Notes on pressure and the target lattice parameter c of Cs2Ge2Br3Cl3 (P-4m2)

Goal for Cs2Ge2Br3Cl3 (P-4m2): find the pressure that gives a lattice parameter c of 10.920 Å, to within 0.010 Å. Runs are done in GPAW 26.7.0 at the PBE level. Calculations are limited to 0, 0.5, 1, 1.5 and 2 GPa.

Beginning with 0 GPa, the value comes out at 10.949 Å. So far the value is too high. Known from physics: pressure usually shortens the lattice parameters. Next run uses 1 GPa and gives 10.816 Å. Since the target falls between 0 GPa and 1 GPa, the next run is at 0.5 GPa, between them: 10.879 Å. Search ends without a match. 0 GPa and 0.5 GPa are adjacent settings, and 10.920 Å falls between their results. Neither is within the tolerance. The nearer one is 0 GPa, with 10.949 Å. Linear interpolation puts the target at about 0.21 GPa.